At which biaxial strain in the (111) plane does the band gap of Ba2ZrPbO6 (Fm-3m) come to 1.557 eV, within 0.030 eV? We answered this with PBE calculations in CP2K. Only -2, -1, 0, +1 and +2 % are available as settings for the runs.

A first calculation at 0 % yields 1.769 eV.
Too high. The next run, at +1 %, shows which way to go: it gives 1.622 eV.
The target was not yet reached, so we went on to +2 %. It gives 1.470 eV.
+1 % and +2 % are adjacent settings, and the target of 1.557 eV falls between their results. Neither result lies within the tolerance. The search therefore ends without a match. The nearest result is 1.622 eV, from +1 %. By linear interpolation, the target would be reached near +1.4 %.